Which of 9 crystals of space group Pm-3 that contain silicon has a lattice parameter a of 4.721 Å, within 0.010 Å? To find out, I calculated the lattice parameter a of the candidates one at a time with MACE-MPA-0 in MACE 0.3.16.

The known values of mean atomic mass for the candidates are these:

| candidate | mean atomic mass (u) |
|---|---|
| V6PdSi | 55 |
| V6PtSi | 66 |
| Mo6SiAs | 85 |
| V6GaSi | 50 |
| V6NiSi | 49 |
| V6SiAs | 51 |
| Ta6SiGe | 148 |
| Cr6SiAs | 52 |
| V6AuSi | 66 |

Among crystals of space group Pm-3 that contain silicon, a higher mean atomic mass has mostly gone together with a larger lattice parameter a in earlier results, and this guided the search. For V6PtSi, the first candidate, the result was 4.744 Å. As the value was too high, I moved to V6PdSi, whose mean atomic mass of 55 u is lower. It gave 4.727 Å. That result identifies the crystal I was looking for, and no further candidates were examined.